The task is to find the share of P replaced by As at which the Debye temperature of SnP (rock salt) reaches 308.43 K, within 2.00 K, using PBE calculations in the unnamed code. Only the settings 0, 25, 50, 75 and 100 % were available for the runs.

Starting at 100 %, the calculation gives 258.98 K. A value below the target came from the very first run, which used an extreme setting. Only the settings on the opposite side are left, and 50 % is tried next, giving 280.48 K.

The direction was right, the distance not. At 25 %, further on, the result is 292.77 K. The last step went the right way but not far enough, so the next run is at 0 %, further on. It gives 307.23 K. With this value inside the tolerance, the search stops after four runs.